The question is at which strain along [0001] under uniaxial stress the transverse strain of Mn6PdIr (P-6m2) reaches -0.246 %, within 0.040 %. Calculations with PBE in VASP 6.6.1 are used to answer it. The accessible settings are limited to -1.6, -0.8, +0.8 and +1.6 %.

The search begins at -0.8 %, which yields 0.197 %.

The value so far is too high. It is known that a crystal that is stretched in one direction usually shrinks across it. The next run therefore uses +0.8 %, which gives -0.221 %. This lies within the tolerance of the target, and the search ends.